LDA calculations in PySCF are used to find the pressure that gives ScGaS3 (P3m1) a minimum direct gap of 1.051 eV. A result within 0.005 eV counts as a match. Structures were relaxed beforehand with PBE+D3(BJ). No setting other than 0, 0.5, 1 and 1.5 GPa is open for a run.

First run: 1.080 eV at 1 GPa. The value lies above the target. A second point is needed. At 1.5 GPa, the result is 1.110 eV. A linear estimate from the last two runs puts the target near 0.52 GPa. The run is made at 0.5 GPa, the closest available setting. The result is 1.048 eV. The result meets the target within the tolerance. No further runs are needed.